Screening crystals of space group P3m1 for a given maximum zone-centre phonon frequency without LO shift

A maximum zone-centre phonon frequency without LO shift of 618.22 cm⁻¹, within 10.00 cm⁻¹, is sought among 10 crystals of space group P3m1. Candidates are calculated one after another with PBE in CP2K.

The mean nearest-neighbour distance of every candidate is known from earlier calculations. It is listed in the following table.

| candidate | mean nearest-neighbour distance (Å) |
|---|---|
| AlGaInSb3 | 2.7313 |
| AlInSbP | 2.5188 |
| CdSnSbN | 2.3563 |
| SiGe | 2.4069 |
| Ge3Sn2Pb3 | 2.7740 |
| GaIn2As2P | 2.5528 |
| SiGeSn2 | 2.6075 |
| Si4GeSn | 2.4330 |
| TiTaC | 2.1544 |
| ZnCdHgTe3 | 2.7827 |

Earlier results for crystals of space group P3m1 suggest a rule. A larger mean nearest-neighbour distance mostly comes with a lower maximum zone-centre phonon frequency without LO shift. Candidates were chosen with this in mind.

The first candidate is CdSnSbN. Its maximum zone-centre phonon frequency without LO shift is 501.11 cm⁻¹. The result is too low. The next crystal, TiTaC, has a smaller mean nearest-neighbour distance of 2.1544 Å. It yields 623.23 cm⁻¹. The crystal meets the condition. The search took two runs.